**Search for a target band gap among crystals that contain potassium**

The aim is a crystal among 13 crystals that contain potassium whose band gap is 2.0 eV, within 0.2 eV. The band gap is obtained with LDA in GPAW 26.7.0 for one candidate after another. Structures used here come from an earlier relaxation with PBEsol.

The candidates and their known mean atomic masses are:

```
candidate   structure  mean atomic mass (u)
KVSeO            Pmm2                  46.3
K2S2ClO4F          Pm                  26.1
KCoO2            R-3m                  32.5
K2BaMgP2O8      P-3m1                  30.7
KCl         rock salt                  37.3
KBrO3          P2_1/m                  33.4
KLiS2        P6_3/mmc                  27.5
KMnSb          P4/nmm                  71.9
K2MgF4         I4/mmm                  25.5
K6ZnS4         P6_3mc                  38.9
KCrSe2            R3m                  62.3
KBrO3             R3m                  33.4
KLaZrNbO6       F-43m                  45.8
```

For crystals that contain potassium, earlier results link the mean atomic mass to the band gap: where the mean atomic mass is higher, the band gap is mostly smaller. The choice of candidates follows this.

The first candidate is KCl, with a band gap of 4.7 eV.

This is too high, so a crystal with a higher mean atomic mass is next: KVSeO, at 46.3 u. It gives 0.0 eV.

A straight line through the last two results puts the target at a mean atomic mass of about 42.5 u. KLaZrNbO6 comes nearest among those left, at 45.8 u, and gives 0.0 eV.

The result falls short of the target. K6ZnS4, whose mean atomic mass is lower at 38.9 u, follows and gives 1.9 eV.

This is the crystal that was looked for, and the search ends.